We want to know at what biaxial strain in the (0001) plane the mean nearest-neighbour distance of Mg3Pb5SeS7 (R3m) comes to 2.851 Å, give or take 0.001 Å. To find out, we run r2SCAN in VASP. The settings we are able to run are -0.8, 0, +0.8 and +1.6 %, and no others.

Our starting point is 0 %, with a result of 2.833 Å. A value that is too low has to be corrected, and because stretching a crystal usually moves its atoms apart, the correction means going to +1.6 %. That run gives 2.851 Å. This value is close enough to the target, and we stop after two runs.